# Finding a crystal with a given formation energy among crystals that contain zirconium

Which of 13 crystals that contain zirconium has a formation energy of -2.46 eV/atom, within 0.10 eV/atom? To answer this, the formation energy was calculated for one candidate at a time with PBE in GPAW. For reference, the table below lists the mean nearest-neighbour distance of all candidates, taken from earlier calculations.

| candidate | mean nearest-neighbour distance (Å) |
|---|---|
| ZrHfO4 (Pmmn) | 2.0763 |
| Zr2CuOs (P4/mmm) | 2.8342 |
| Zr2N2O (I4/mmm) | 2.0417 |
| ZrHf2C3 (Cmcm) | 2.3305 |
| ZrHfPb2O6 (P4/mmm) | 2.2586 |
| ZrTiPb2O6 (P4mm) | 2.0612 |
| ZrTiO4 (P-4m2) | 1.9870 |
| ZrNiCu (P-62m) | 2.5486 |
| Zr2TiSiO8 (I-4) | 1.8334 |
| Mg2ZrTiO6 (Amm2) | 1.9275 |
| Sr2ZrTiO6 (Fm-3m) | 2.1611 |
| Zr2SiC (Pmmn) | 2.3752 |
| ZrTaSi2 (Pmm2) | 2.6698 |

For crystals that contain zirconium, earlier results indicate that the formation energy is mostly higher where the mean nearest-neighbour distance is larger. This relation was used to choose candidates. Calculation starts with Zr2CuOs, which gives -0.33 eV/atom. Too high. A crystal with a smaller mean nearest-neighbour distance is chosen, ZrHf2C3 (2.3305 Å), and gives -0.97 eV/atom. As the value is above the target, ZrTiO4 is chosen next for its smaller mean nearest-neighbour distance of 1.9870 Å, and it gives -3.11 eV/atom. Joining the last two results by a straight line gives an estimated mean nearest-neighbour distance of about 2.0913 Å, and ZrHfO4, with 2.0763 Å, is the closest candidate left. Its result is -3.42 eV/atom. Against the expectation from the mean nearest-neighbour distance, ZrHfO4 moves the result away from the target, showing that other factors matter as well. Since the value is below the target, the next choice is ZrHfPb2O6, whose mean nearest-neighbour distance is larger at 2.2586 Å. The result is -2.45 eV/atom. Because this result lies within the tolerance, this crystal is the one sought, identified after five runs.